### Screening crystals that contain niobium for a target formation energy

To find a formation energy of −0.85 eV/atom within 0.10 eV/atom among 12 crystals that contain niobium, candidates are calculated one at a time with LDA in SIESTA.

The mean nearest-neighbour distance of each candidate, known from earlier calculations, is listed below.

| candidate | mean nearest-neighbour distance (Å) |
|---|---|
| NbAlC2 (P4/mmm) | 2.171 |
| Nb2WMoSe8 (Imm2) | 2.560 |
| SrNb2PbO6 (Fm-3m) | 2.166 |
| Ba2TiNbO6 (P4/mmm) | 2.152 |
| Nb2Bi2Te3Se5 (Pm) | 2.668 |
| Nb3SnS8 (R3m) | 2.463 |
| YNbO4 (Cmmm) | 2.010 |
| TiTaNbN3 (C2/c) | 2.115 |
| NbMo (Imm2) | 2.718 |
| NbS (rock salt) | 2.487 |
| HfNbSi (P3m1) | 2.544 |
| ScNbO4 (Pc) | 1.980 |

Since earlier results for crystals that contain niobium show that a larger mean nearest-neighbour distance mostly goes with a higher formation energy, the choice follows this trend. For the first candidate, Nb2WMoSe8, the formation energy is −0.74 eV/atom. The value exceeds the target, so HfNbSi, with a smaller mean nearest-neighbour distance of 2.544 Å, comes next and gives −0.18 eV/atom. The result for HfNbSi runs against the rule of thumb and lies further from the target, so more than the mean nearest-neighbour distance matters. We continue. A smaller mean nearest-neighbour distance should lower the result, so Nb3SnS8 (2.463 Å) is calculated next, giving −0.99 eV/atom. The straight line through the last two results reaches the target near a mean nearest-neighbour distance of 2.477 Å. The nearest candidate left is NbS (2.487 Å), with −0.89 eV/atom. This is the crystal sought, and the search ends.